For ZrGe3O8 (C222), which biaxial strain in the (100) plane gives a minimum direct gap of 2.61 eV, within 0.01 eV? We answer this with calculations in GPAW 26.7.0, using PBE. All structures had first been relaxed with PBEsol, and the calculations were then done on them. The choice of settings is limited to -3, -2, -1 and 0 %, and no further values can be calculated.

The first run, at -2 %, gives 2.73 eV.

That is too high, and one run does not show which way to go, so a second run is made at -3 %. It gives 2.77 eV.

Since the last step took us the wrong way, the next run is on the other side, at -1 %. It yields 2.68 eV.

The last two points, joined by a straight line, reach the target at about +0.6 %. The closest available setting, 0 %, gives 2.61 eV.

Since this is close enough to 2.61 eV, the search ends at this point.